This brief records a search among 11 crystals of space group P6/mmm for a transverse speed of sound of 2.183 km/s (tolerance 0.060 km/s). Each candidate is calculated in turn with the unnamed code at the PBEsol level. The mean atomic mass of each candidate is already known and is listed below.

| candidate | mean atomic mass (u) |
|---|---|
| IrSn | 155.5 |
| YGa2 | 76.1 |
| SrPd5 | 103.3 |
| LuRu3Si2 | 89.1 |
| In2Ni3Au | 100.4 |
| Ni3CuSn2 | 79.5 |
| LaAg2 | 118.2 |
| Hf | 178.5 |
| Al3Mo4 | 66.4 |
| Cu2Mo | 74.3 |
| YC2 | 37.6 |

For crystals of space group P6/mmm, previous results indicate that the transverse speed of sound is mostly lower where the mean atomic mass is higher. The choice of candidates is guided accordingly. For the first candidate, Cu2Mo, the transverse speed of sound comes out as 3.053 km/s. The value lies above the target. Moving to a higher mean atomic mass, the next choice is LaAg2 (mean atomic mass: 118.2 u), with the result 1.533 km/s. A straight line through the last two results puts the target at a mean atomic mass of about 99.4 u. Of the remaining candidates, In2Ni3Au comes closest (100.4 u), and it gives 2.127 km/s. The search concludes with In2Ni3Au, which gives 2.127 km/s. In all, three runs were made.